**Mo4SiGe7 (Pm): finding the right biaxial strain in the (001) plane for a target mean nearest-neighbour distance**

What biaxial strain in the (001) plane puts the mean nearest-neighbour distance of Mo4SiGe7 (Pm) at 2.592 Å? Within 0.001 Å is good enough. We try settings one by one with r2SCAN in VASP 6.6.1. Runs are possible at -0.5, 0, +0.5 and +1 %. That's the full list.

At 0 %, the result is 2.579 Å. That's our starting point. The last value was too low. We know stretching a crystal usually moves its atoms apart. That tells us the side to search. +0.5 % is next, and it gives 2.585 Å.

The straight line through the last two results reaches the target near +1.08 %. So next is +1 %, the closest we have. That gives 2.592 Å. This one is within the tolerance. So we are finished. It took three runs.